Sought: the biaxial strain in the (100) plane that gives FeCoNiPd (Pmmm) a density of 10.06 g/cm³ ± 0.02 g/cm³. Method: PBEsol. Program: GPAW. Calculations are available only at -3, -1.5, 0, +1.5 and +3 %.

Starting at +1.5 %, the value obtained is 9.70 g/cm³. The result is too low. The next setting, −1.5 %, was taken on the side indicated by the fact that stretching a crystal usually lowers its density. It gave 9.93 g/cm³.

A straight line through the last two runs reaches the target at about −3.2 %. The nearest available setting is −3 %, which gives 10.06 g/cm³. This is within the tolerance of the target, and the search ends.

Runs are tabulated below in the sequence in which they were performed.

| strain (%) | density (g/cm³) |
|---|---|
| 1.5 | 9.70 |
| −1.5 | 9.93 |
| −3 | 10.06 |